Among 11 crystals that contain nitrogen, which one reaches a Young's modulus of 227 GPa, within 10 GPa? Calculations with PET-OMat-S in UPET 0.3.1 go through them one at a time. For every candidate, earlier calculations provide the formation energy, listed below.

```
candidate           formation energy (eV/atom)
Y3Sc4GaN8 (Pmmm)                        -1.569
Hf2VN3 (I4/mmm)                         -1.551
ScIn3N4 (Pm-3m)                         -0.256
YScIn2N4 (P4mm)                         -0.777
AlInCo6N2 (P4/mmm)                      -0.182
Zr4C3N (Pm-3m)                          -1.185
Hf8Al4CN3 (P-3m1)                       -1.012
ZrHf2WN4 (Cmmm)                         -1.342
NbVN2 (P3m1)                            -0.810
ZrHfRuN3 (P3m1)                         -1.097
Cu2PbPN (P4/mmm)                         0.480
```

The choice is guided by a trend seen earlier for crystals that contain nitrogen: those with a higher formation energy tend to have a lower Young's modulus.

We start with Cu2PbPN. Its Young's modulus comes out at 47 GPa. That is too low, so a crystal with a lower formation energy is next: YScIn2N4, whose formation energy is -0.777 eV/atom. It gives 251 GPa. That is too high, so a crystal with a higher formation energy is next: ScIn3N4, whose formation energy is -0.256 eV/atom. It gives 247 GPa. Above target. Next is AlInCo6N2, chosen for its higher formation energy (-0.182 eV/atom), and it gives 225 GPa. This crystal meets the target, so the search is done.